We have 9 crystals of space group C2/m and want one with a mean nearest-neighbour distance of 2.6959 Å, give or take 0.0300 Å. The mean nearest-neighbour distance is calculated with PBEsol, using VASP, for one crystal at a time.

Here are the candidates together with their known mean atomic mass.

```
candidate      mean atomic mass (u)
NbPt2Te6                      138.7
Sr2CdTeO6                      51.1
ZrHfSi2Ge4O16                  36.3
Mg3CdF8                        28.1
Mg2SiGeO6                      24.5
CdP2O6                         30.0
Zn2Ge3                         69.7
In2Ag2Au3Bi3                  166.3
TaSbO                         106.2
```

For crystals of space group C2/m, earlier results give a useful rule: the mean atomic mass and the mean nearest-neighbour distance mostly rise together, so a higher mean atomic mass points to a larger mean nearest-neighbour distance. We let this guide the search. The first candidate is Mg3CdF8, and its mean nearest-neighbour distance comes out as 2.0047 Å. Too low. We therefore choose TaSbO, with a higher mean atomic mass of 106.2 u, and obtain 2.1530 Å. That is too low, so we turn to a crystal with a higher mean atomic mass: In2Ag2Au3Bi3, with 166.3 u. It gives 2.8199 Å. The linear estimate gives a mean atomic mass of about 155.1 u. The nearest candidate left is NbPt2Te6, whose mean atomic mass is 138.7 u, and its result is 2.7085 Å. This crystal is the one we were looking for, since its result lies within the tolerance of the target.